### Search among crystals of space group P4/mmm for a set longitudinal speed of sound

Question: which of 11 crystals of space group P4/mmm has a longitudinal speed of sound of 5.06 km/s, within 0.10 km/s? The longitudinal speed of sound is calculated for one candidate at a time, with PBEsol in the unnamed plane-wave code.

Known mean nearest-neighbour distance values for the candidates, from earlier calculations:

| candidate | mean nearest-neighbour distance (Å) |
|---|---|
| ZrCrCN | 2.18 |
| TaNbV2C4 | 2.14 |
| BaNaNb2O6 | 2.17 |
| MgZr2As3Cl | 2.63 |
| Ta2NbVC4 | 2.19 |
| TaCuIr2 | 2.68 |
| Ta3NbC4 | 2.21 |
| ZrHfTi2N4 | 2.18 |
| Al2CoNi | 2.46 |
| AgPd | 2.78 |
| HfTiB2 | 2.32 |

Choice of candidate uses a trend from earlier results: among crystals of space group P4/mmm, those with a larger mean nearest-neighbour distance mostly have a lower longitudinal speed of sound.

For HfTiB2, taken first, the longitudinal speed of sound is 6.03 km/s.

Since the value is too high, a crystal with a larger mean nearest-neighbour distance is chosen next. This is Al2CoNi, with 2.46 Å, and it gives 6.65 km/s.

For Al2CoNi the value went the wrong way. The mean nearest-neighbour distance alone does not decide the outcome. Since the value is too high, a crystal with a larger mean nearest-neighbour distance is chosen next. This is AgPd, with 2.78 Å, and it gives 4.43 km/s.

By a straight-line estimate the target lies at a mean nearest-neighbour distance of about 2.69 Å. Next is TaCuIr2 (2.68 Å), the closest left: 5.03 km/s.

This crystal fits the target, and the search ends after four runs.